Matching a required band gap within crystals that contain aluminium

Goal: pick, from 10 crystals that contain aluminium, a crystal with a band gap of 1.65 eV within 0.20 eV. The band gap comes from PBEsol runs in the unnamed plane-wave code, one candidate at a time. We already know the shortest interatomic distance of each candidate from earlier calculations, listed here.

\begin{tabular}{lrr}
\hline
candidate & structure & shortest distance (Å) \\
\hline
ScAl2 & cubic Laves & 2.661 \\
AlSb & zinc blende & 2.666 \\
Ti3AlC & Pm-3m & 2.070 \\
Al2O3 & Amm2 & 1.750 \\
YAl3 & R-3m & 2.726 \\
AlAs & wurtzite & 2.455 \\
Al2O3 & R-3 & 1.837 \\
AlHO2 & Cmc2\_1 & 1.020 \\
Hf2Al4C5 & R-3m & 1.939 \\
TiAl & CsCl type & 2.735 \\
\hline
\end{tabular}

Earlier results show a trend within crystals that contain aluminium. A larger shortest interatomic distance mostly comes with a smaller band gap, which points to the next candidate. The first calculation, for ScAl2, returns a band gap of 0.00 eV. The value undershoots, so we select AlAs, whose shortest interatomic distance of 2.455 Å is smaller. This gives 1.64 eV. That value meets the target, which identifies this crystal and ends the search.